This section determines, by calculation with PET-OMat-S in UPET, the strain along [111] under uniaxial stress that gives GaP (zinc blende) a minimum optical phonon frequency of 339.97 cm⁻¹ to within 0.70 cm⁻¹. At settings other than -2, -1, +1 and +2 %, no runs could be done.

A first run is made at -1 %. It gives 346.93 cm⁻¹. Being too high, the result calls for a change of setting whose direction is not yet known. The run at -2 % gives 347.80 cm⁻¹. The step was in the wrong direction. Going to the opposite side, at +2 %, gives 333.37 cm⁻¹. Drawing a straight line through the two most recent results gives an estimate of about +0.2 %. At the nearest available setting, +1 %, the value is 339.71 cm⁻¹. This result is close enough to the target of 339.97 cm⁻¹, so the search stops here, after four runs in total.

The following table records each run in the sequence in which it was made.

| strain (%) | min. optical phonon at Γ (cm⁻¹) |
|---|---|
| -1 | 346.93 |
| -2 | 347.80 |
| 2 | 333.37 |
| 1 | 339.71 |